**Finding the strain along [0001] under uniaxial stress that gives MoN (P6_3mc) a chosen mean nearest-neighbour distance**

At which strain along [0001] under uniaxial stress does the mean nearest-neighbour distance of MoN (P6_3mc) reach 2.1489 Å, within 0.0006 Å? Calculations with PET-OMat-S in UPET answer this. Calculations are available only at the following settings: -3, -2, -1 and 0 %.

The first run, at −2 %, gives 2.1528 Å. The value so far is too high. Since stretching a crystal usually moves its atoms apart, the next setting should lie on the side this indicates, so we try −3 %. It gives 2.1489 Å. With this, the target of 2.1489 Å is met within the tolerance, and the search is complete.